The question addressed is which of 10 films with (100) faces has a work function of 3.41 eV, within 0.05 eV. The work function is calculated one candidate at a time with PBE in GPAW 26.7.0. Below, the candidates are listed together with their mean nearest-neighbour distance, known from earlier calculations.

| candidate | crystal structure | film | mean nearest-neighbour distance (Å) |
|---|---|---|---|
| TiW4(100) | C2/m | 6.5 Å | 2.6117 |
| Al3Ga(100) | P2_1/m | 19.9 Å | 2.8324 |
| IrO2(100) | rutile | 4.5 Å | 1.9550 |
| VCo2NiSi2(100) | Pmn2_1 | 7.3 Å | 2.2570 |
| Y3Ag2(100) | P4/mbm | 12.5 Å | 2.9936 |
| TaWSi2Ge2(100) | C2/m | 8.2 Å | 2.6129 |
| Nb2GeSe(100) | Imm2 | 6.9 Å | 2.5697 |
| TaAsP(100) | C2/m | 16.1 Å | 2.5634 |
| TiW(100) | P2_1/m | 8.2 Å | 2.6440 |
| LiCoAs(100) | P4/nmm | 9.4 Å | 2.4147 |

In choosing candidates, use is made of earlier results for films with (100) faces, in which a smaller work function was mostly found where the mean nearest-neighbour distance was larger. A first calculation was made for Nb2GeSe(100), giving 4.34 eV. That is too high, so the next candidate should have a larger mean nearest-neighbour distance: Al3Ga(100), with a mean nearest-neighbour distance of 2.8324 Å. It gives 4.22 eV. Since the result was too high, Y3Ag2(100) was chosen next for its larger mean nearest-neighbour distance of 2.9936 Å. A value of 3.43 eV was obtained. This is the crystal that was looked for, and no further candidates are examined. In total, three runs were required.